The density of PdTe2 (Pa-3) is to be brought to 8.238 g/cm³, within 0.020 g/cm³, by adjusting the pressure. Each run is a MACE-MPA-0 calculation in MACE. Only the settings 0, 1, 2, 3 and 4 GPa may be used for the runs.

The search begins at 0 GPa, which gives 7.986 g/cm³.

Given that pressure raises the density, a value that is too low points towards 2 GPa. The run at that setting gives 8.242 g/cm³.

That result lies within the tolerance, and the search is complete.